The density of Si5GeN8 (Pm) as a function of the biaxial strain in the (001) plane

Using MACE with MACE-MPA-0, we search for the biaxial strain in the (001) plane at which the density of Si5GeN8 (Pm) equals 3.404 g/cm³ to within 0.010 g/cm³. Only the following settings can be computed: -1.5, 0, +1.5 and +3 %.

At 0 %, the first calculation yields 3.536 g/cm³.
We know that stretching a crystal usually lowers its density. With the current value too high, this points to +1.5 % as the next setting, and the run there gives 3.469 g/cm³.
If we draw a straight line through the last two results, it meets the target near +3.0 %. We therefore run at +3 %, the closest available setting, and obtain 3.405 g/cm³.
This value is close enough to the target, so the search is finished.